Finding the biaxial strain in the (001) plane that gives SiGe2SnO8 (C2/m) a chosen mean nearest-neighbour distance

The aim is to find the biaxial strain in the (001) plane at which SiGe2SnO8 (C2/m) has a mean nearest-neighbour distance of 1.8649 Å, within 0.0007 Å. Method: MACE-MPA-0 in MACE. Runs are possible only at the following settings: -1, -0.5, 0, +0.5 and +1 %.

Starting at +1 % gives 1.8662 Å.

The value so far is too high. Since stretching a crystal usually moves its atoms apart, the next setting is +0.5 %. It gives 1.8626 Å.

Neither neighbour is within the tolerance: +0.5 % and +1 % bracket 1.8649 Å but both miss. Closest: +1 %, at 1.8662 Å. A straight line between the two gives roughly +0.82 %.